We search 13 crystals that contain nitrogen for one with a density of 10.6 g/cm³ to within 0.3 g/cm³, running LDA calculations in VASP 6.6.1 one candidate at a time.

The table below gives the known mean atomic mass of each candidate.

```
candidate        mean atomic mass (u)
ZrSi5N8 (Pm)                    24.55
YScGa2N4 (P4mm)                 41.17
Al5BPN5 (P3m1)                  20.56
TiMoN (I4_1md)                  52.61
Ta2NbCN2 (Amm2)                 82.47
ZrMoN2 (P4/mmm)                 53.80
YSc2N3 (P2_1/m)                 36.81
AlWN2 (Pmm2)                    59.71
WMo3N2 (P-4m2)                  83.28
AlGaIn2N4 (Pm)                  47.80
Ti2NbN3 (C2/m)                  38.44
HfTi5N6 (C2/m)                  41.82
MgCN2 (R-3m)                    16.08
```

In earlier results for crystals that contain nitrogen, mean atomic mass and density mostly rise together: a higher mean atomic mass tends to mean a higher density.

First up is ZrMoN2. Its density is 8.4 g/cm³. Too low. We move to Ta2NbCN2, whose mean atomic mass is higher at 82.47 u, and get 12.1 g/cm³. That is too high, so the next candidate should have a lower mean atomic mass: AlWN2, with 59.71 u. It gives 10.6 g/cm³. With this result within the tolerance, we have found our crystal after three runs in total.